Dependence of the volume per atom of ZnGa4CdO8 (F-43m) on share of Ga replaced by Al

For ZnGa4CdO8 (F-43m), the share of Ga replaced by Al is sought that gives a volume per atom of 10.38 Å³ to within 0.05 Å³. Each setting is evaluated with LDA in SIESTA 5.4.2. Calculations are available only at 0, 25, 50, 75 and 100 %, so the question can be answered only for these settings.

Starting at 25 %, the calculation returns 10.47 Å³. A second run at 0 % serves to find the direction, as the first value is too high. This run yields 10.71 Å³.

The previous step was in the wrong direction. A run on the opposite side, at 75 %, yields 10.00 Å³. Since the results at 25 % and 75 % bracket the target, 50 %, which lies between them, is tried next and yields 10.24 Å³. The target 10.38 Å³ falls between the results for 25 % and 50 %, which are adjacent settings. Both miss the tolerance. Closest: 25 %, at 10.47 Å³. A straight line between the two results crosses the target near 35 %.